Finding the biaxial strain in the (001) plane that gives CaZr3Pb2O9 (P4mm) the wanted mean nearest-neighbour distance

For CaZr3Pb2O9 (P4mm), I look for the biaxial strain in the (001) plane that brings the mean nearest-neighbour distance to 2.1190 Å, with a tolerance of 0.0007 Å. Each run is a PET-MAD-S 1.6 calculation in UPET. For this question, I am limited to -1.5, -1, -0.5 and 0 %.

A run at 0 % comes first, and it yields 2.1235 Å. My result is too high at this point. Since stretching a crystal usually moves its atoms apart, the next setting should be -1 %. It gives 2.1143 Å. Fitting a straight line through the two latest runs, I estimate -0.49 %. At -0.5 %, the closest setting available, the value is 2.1189 Å. This result lies within the tolerance of the target value, so no further run is needed.